# Screening crystals of space group R-3m for a given longitudinal speed of sound

Which of 12 crystals of space group R-3m has a longitudinal speed of sound of 3.13 km/s, within 0.20 km/s? The longitudinal speed of sound is calculated with r2SCAN in VASP, one candidate at a time. Earlier calculations give the mean nearest-neighbour distance of each candidate:

| candidate | mean nearest-neighbour distance (Å) |
|---|---|
| YSc2InN4 | 2.302 |
| SiC | 1.761 |
| Zr2AlB6 | 2.010 |
| LuTlSe2 | 2.948 |
| Al3GaH12 | 1.713 |
| YSc2AlN4 | 2.230 |
| CaGe2 | 2.702 |
| Mg2Al3GaO8 | 1.927 |
| TaPd | 2.850 |
| Y2HfB6 | 2.097 |
| CoPdO2 | 1.922 |
| YSc2GaN4 | 2.253 |

Earlier results for crystals of space group R-3m show that those with a larger mean nearest-neighbour distance mostly have a lower longitudinal speed of sound. This guides the choice of candidates.

The first candidate is YSc2AlN4. Its longitudinal speed of sound comes out as 8.99 km/s. The value is too high. The candidate LuTlSe2 has a larger mean nearest-neighbour distance, 2.948 Å, and its result is 3.17 km/s. This matches 3.13 km/s within the tolerance. The search ends here.